Solving for the biaxial strain in the (0001) plane at which Al3Ga2BN6 (P31m) reaches a target minimum direct gap

The target is a minimum direct gap of 2.961 eV for Al3Ga2BN6 (P31m), within 0.030 eV. The setting to vary is the biaxial strain in the (0001) plane. Each run uses PBEsol in Quantum ESPRESSO 7.5. The available settings are -2, -1, 0, +1 and +2 %. No others can be used.

At +1 %, the first run yields 3.176 eV.

The value lies above the target. The direction is not yet known. So we try +2 %, which gives 2.968 eV.

The result is close enough to 2.961 eV. No further run is needed.